The aim is to find the pressure that brings the Fermi velocity of HgSe (rock salt) to 6.650 ×10⁵ m/s, to within 0.030 ×10⁵ m/s. Each run is a calculation with HSE12s in VASP. Before these calculations, the structures were relaxed with a different method, r2SCAN. Calculations are available only at 0, 1.5, 3, 4.5 and 6 GPa.

The search begins at 0 GPa, which gives 6.517 ×10⁵ m/s. At the first setting, which lies at the edge of the range, the value was too low. The search continues on the only side left, with 1.5 GPa, and the result is 6.666 ×10⁵ m/s. This meets the target of 6.650 ×10⁵ m/s within the tolerance, which ends the search. An interpolation between runs places exactly 6.650 ×10⁵ m/s at about 1.34 GPa.